The question addressed is at which shear strain between [0001] and [11-20] the band gap of GaN (wurtzite) comes to 1.777 eV, within 0.008 eV. It is answered with MS2 calculations in GPAW 26.7.0. The geometries used here were obtained from an earlier relaxation with PBE. Runs are restricted to 0, +1.8, +3.6 and +5.4 %.

A first run is made at 0 % and gives 1.815 eV. The first run was made at one end of the available settings, and its value was too high. Only settings on one side remain, so +1.8 % was run next. It gave 1.777 eV. The result is close enough to 1.777 eV, so the search is ended. In total, two runs were made.